### Screening crystals of four elements for a target mean nearest-neighbour distance

Question: which of 9 crystals of four elements has a mean nearest-neighbour distance of 2.419 Å, within 0.020 Å? The mean nearest-neighbour distance is calculated for one candidate at a time with PBE in the unnamed code. The mean atomic mass of every candidate is already known and is listed below.

```
candidate,structure,mean atomic mass (u)
Zr4Ni3PdSn4,P-43m,93.52
TaSiGe4Pb2,P-42m,114.24
La4InSnPb4,P4/m,161.80
Al2SbAs2P,Cm,59.42
YAl2InN4,Cmmm,39.21
ZnCdIN,R3m,79.67
NiPtRu2Si8,R3m,56.72
CoCuAuPt,Pmm2,128.63
CdHgTeS,P4/mmm,118.16
```

Guided by earlier results for crystals of four elements, where a higher mean atomic mass mostly came with a larger mean nearest-neighbour distance, the search picks candidates accordingly.

A first calculation for YAl2InN4 returns 2.240 Å.

The value is below target. A higher mean atomic mass should help, so Al2SbAs2P (mean atomic mass 59.42 u) was run next and gives 2.439 Å.

This is the crystal the search was looking for, so it ends here.